### In search of the right strain along [0001] under uniaxial stress: the volume per atom of Nb2AlC (P6_3/mmc)

Calculations with PBEsol, performed in Quantum ESPRESSO, are used to locate the strain along [0001] under uniaxial stress at which Nb2AlC (P6_3/mmc) has a volume per atom of 14.45 Å³, within 0.01 Å³. Calculations are available only at the following settings: 0, +1.2, +2.4 and +3.6 %.

Starting at 0 % gives a value of 14.30 Å³. It is well established that stretching a crystal usually gives it more volume. As the current result was too low, the setting +1.2 % was the sensible next choice, and it returned 14.37 Å³.

A linear estimate from the two most recent results points to roughly +2.6 %. The closest setting that can be used is +2.4 %, and it yields 14.45 Å³. The value is acceptably close to 14.45 Å³, and no further runs are required.